This entry searches 12 crystals that contain sulfur for a density of 6.79 g/cm³ within 0.20 g/cm³. Each candidate is calculated in turn with r2SCAN+D3(BJ) in GPAW.

The candidates and their mean atomic masses, known in advance:

\begin{tabular}{lr}
\hline
candidate & mean atomic mass (u) \\
\hline
W3MoSeS7 (P3m1) & 79.2 \\
ZrS2 (CdI2 type) & 51.8 \\
Sn2SeS3 (P3m1) & 68.8 \\
GaInS2 (P3m1) & 62.2 \\
GeSnSe2S2 (C2/m) & 68.9 \\
NaBiS2 (R-3m) & 74.0 \\
ZrReTe2S2 (P-6m2) & 99.5 \\
W2Mo2Se3S5 (Cm) & 79.7 \\
TiS2 (CdI2 type) & 37.3 \\
HfSeS (Cm) & 96.5 \\
Na3BSe2S (Cc) & 38.5 \\
ZrWSeS3 (P3m1) & 75.0 \\
\hline
\end{tabular}

Within crystals that contain sulfur, earlier data link a higher mean atomic mass with a higher density in most cases. This guides the choice, and the rule is not applied beyond crystals that contain sulfur.

First candidate: Sn2SeS3, giving 4.82 g/cm³. Too low: the search moves to a higher mean atomic mass, choosing HfSeS (96.5 u). The result is 6.74 g/cm³. This crystal is the one sought, and the search ends after two runs.